Task: find the thickness of a film with (10-10) faces at which the density of states near the Fermi level of Zr (hcp) reaches 1.204 states/eV per atom, within 0.020 states/eV per atom. Calculations use RPBE in VASP 6.6.1. The geometries were taken from a previous relaxation with PBEsol. Only 8.3, 11, 13.8 and 16.5 Å are available as settings for the runs.

The initial calculation is made at 11 Å and returns 1.355 states/eV per atom.

Since the value is too high and one run does not show the trend, the next run is at 16.5 Å. Result: 1.198 states/eV per atom.

This agrees with the target within tolerance, which ends the search.